# The minimum direct gap as a selection criterion for crystals that contain oxygen

The task is to find, among 15 crystals that contain oxygen, one with a minimum direct gap of 2.729 eV ± 0.100 eV. Candidates are calculated one after another with PBEsol in VASP.

The formation energy of each candidate is known from earlier calculations and is listed in the table below.

| candidate | formation energy (eV/atom) |
|---|---|
| Hf2N2O (P2_1/m) | -2.31 |
| Al2SnO5 (Pnma) | -2.48 |
| SiSn3O8 (P2/m) | -1.94 |
| SrHfTiSnO6 (F-43m) | -2.90 |
| NaIO4 (I4_1/a) | -0.77 |
| Sr2TaInO6 (P4/mmm) | -2.69 |
| SrCaHfSnO6 (I-4) | -2.92 |
| Ti3CO8 (R3m) | -2.49 |
| ZrGe2SnO6 (Pm) | -1.88 |
| Li8TiO6 (P6_3cm) | -2.23 |
| AlCuW2O8 (C2/c) | -2.16 |
| Sr3TaIn3Si2O14 (P321) | -2.60 |
| Cu4SO (P-43m) | -0.23 |
| BaSrZnO3 (Imm2) | -2.21 |
| MgZrTiO5 (Amm2) | -3.20 |

Earlier results for crystals that contain oxygen show that those with a higher formation energy mostly have a smaller minimum direct gap. This guides the choice of the next candidate.

The first candidate is NaIO4, with a minimum direct gap of 1.850 eV. The value is too low. We move to a lower formation energy and take ZrGe2SnO6 (-1.88 eV/atom), which gives 2.794 eV. This value satisfies the tolerance, and the search among the crystals stops with this one.